Identifying a crystal with the required band gap among crystals that contain barium

This section describes a search among 17 crystals that contain barium for one whose band gap equals 4.103 eV, within 0.200 eV. Each candidate is calculated individually with HSE06@PBE in GPAW. The atomic positions and cell parameters were fixed at the result of a preceding relaxation with PBEsol. For all candidates, the mean atomic mass is available in advance. The values are as follows.

```
candidate    structure  mean atomic mass (u)
BaCaF4            R-3m                  42.2
BaSnO3             R-3                  60.8
BaSeO               Cc                  77.4
BaSr2Sn3O9       P-3m1                  54.2
Ba2CaB2O6         C2/m                  39.3
BaAgTeF         P4/nmm                  97.9
BaSrZrSnO6       F-43m                  53.1
BaHgCl2F2         R-3m                  74.5
Ba2LaRuO6          P-1                  61.1
BaSrTa2N2O4      I-42m                  67.9
Ba2YBiO6         Fm-3m                  66.9
Ba3MgSn4O12       Pmm2                  55.2
BaCaO2           P-6m2                  52.4
BaSeS               Cc                  82.8
Ba3GeO5         I4/mcm                  62.7
BaH2              Pnma                  46.4
Ba2SrTeO6          R-3                  58.6
```

In earlier results for crystals that contain barium, those with a higher mean atomic mass have mostly shown a smaller band gap. The search makes use of this relation when selecting candidates.

The first candidate is BaSeS, whose band gap comes out as 1.880 eV.

Being below the target, this result points to a crystal with a lower mean atomic mass. Ba3GeO5, whose mean atomic mass is 62.7 u, gives 4.594 eV.

The straight line through the two latest results reaches the target at a mean atomic mass near 66.3 u. Ba2YBiO6, whose mean atomic mass of 66.9 u is the closest among those left, gives 3.961 eV.

The value agrees with the target of 4.103 eV within the tolerance, so this crystal is the one being looked for.